Screening crystals that contain selenium for a target band gap

Which of 13 crystals that contain selenium has a band gap of 2.0 eV, within 0.1 eV? To find out, the band gap is calculated with PW91 in GPAW, one candidate at a time. Before these calculations, the crystal structures had been relaxed with a different method, PBEsol.

The following table gives the known mean atomic mass for every candidate.

| candidate | mean atomic mass (u) |
|---|---|
| Al2CdTe2Se2 (C2) | 82.79 |
| TlCu2Se2 (I4/mmm) | 97.88 |
| ZnCdSe2 (P-4m2) | 83.93 |
| MgCd7Te2Se2S4 (Pm) | 84.53 |
| ZnCdSe2 (P3m1) | 83.93 |
| Mg2Zn2TeSe3 (R3m) | 67.99 |
| Cd3TeSe2 (P3m1) | 103.80 |
| Zn2Cd2SeS3 (Cm) | 66.34 |
| Cd2SnTeSe2 (P3m1) | 104.85 |
| Ge2SeS3 (C2) | 53.40 |
| GaIn2Cu3Se3S3 (P31m) | 68.59 |
| ZnCdSeS (I2_12_12_1) | 72.21 |
| GaCuSe2 (I-42d) | 72.80 |

Past results for crystals that contain selenium suggest that a higher mean atomic mass mostly comes with a smaller band gap. The search leans on that tendency when picking candidates. The first candidate is Mg2Zn2TeSe3, and its band gap comes out at 0.5 eV. Being too low, the result points towards a lower mean atomic mass, so Ge2SeS3 is tried next. Its mean atomic mass is 53.40 u, and it yields 2.0 eV. This time the result is 2.0 eV, so Ge2SeS3 meets the target after two runs.